### Adjusting biaxial strain in the (001) plane to reach a target density in AgCl (rock salt)

Target: a density of 6.08 g/cm³ for AgCl (rock salt), within 0.01 g/cm³. Setting varied: biaxial strain in the (001) plane. Method: LDA in VASP. Keep in mind that the calculations are available at -1, 0, +1 and +2 % and at no other settings.

Starting at 0 %, we obtain 6.19 g/cm³. The current value is too high, and stretching a crystal usually lowers its density. This points to +2 % as the next setting. The run gives 6.08 g/cm³. That result is close enough to the target, and the search ends.